ZnAu (CsCl type): adjusting share of Zn replaced by Mg to reach a given density

Target: a density of 14.161 g/cm³ for ZnAu (CsCl type), to within 0.200 g/cm³, by varying the share of Zn replaced by Mg. Calculations were done with PBEsol in Quantum ESPRESSO 7.5. Calculations can only be run at the following settings: 0, 33.3, 66.7 and 100 %.

A first calculation at 33.3 % yields 12.971 g/cm³.

The value lies below the target, so a second point at 66.7 % was calculated to fix the direction. It gives 11.841 g/cm³.

That step went the wrong way, so we tried 0 %, on the other side, which gives 14.274 g/cm³.

That falls within the tolerance, which ends the search after three runs.

Interpolated between the runs, 2.9 % would give 14.161 g/cm³ exactly.